## Screening films with (11-20) faces for a target minimum direct gap

I want to find which of the 10 films with (11-20) faces reaches a minimum direct gap of 3.53 eV, within 0.08 eV. To answer this I calculate one candidate at a time with AM05 in SIESTA 5.4.2. The table below lists the mean nearest-neighbour distance of each candidate from earlier calculations.

| candidate | crystal structure | film | mean nearest-neighbour distance (Å) |
|---|---|---|---|
| GaIn2Sb3(11-20) | P3m1 | 6.8 Å | 2.758 |
| CdHgTeSe(11-20) | R3m | 4.5 Å | 2.647 |
| MgZnSe2(11-20) | P3m1 | 8.2 Å | 2.472 |
| NaBiSeS(11-20) | R3m | 6.1 Å | 2.721 |
| Cd3Hg3Te2S4(11-20) | – | 7 Å, S at the surface | 2.637 |
| SbAs(11-20) | R3m | 6.1 Å | 2.611 |
| LaLuO3(11-20) | P3m1 | 7.5 Å | 2.182 |
| Hg2TeS(11-20) | R3m | 8.8 Å | 2.584 |
| CdSiP2(11-20) | – | 8 Å, P at the surface | 2.285 |
| AlP(11-20) | wurtzite | 3.9 Å | 2.317 |

Earlier results for films with (11-20) faces show that those with a larger mean nearest-neighbour distance mostly have a smaller minimum direct gap. This relation guides the choice among the candidates. The first calculation, for SbAs(11-20), gives a minimum direct gap of 0.50 eV. Below the target, so next comes LaLuO3(11-20), whose mean nearest-neighbour distance is smaller at 2.182 Å. It gives 3.48 eV. That is within tolerance of the target, so this is the crystal the search was for.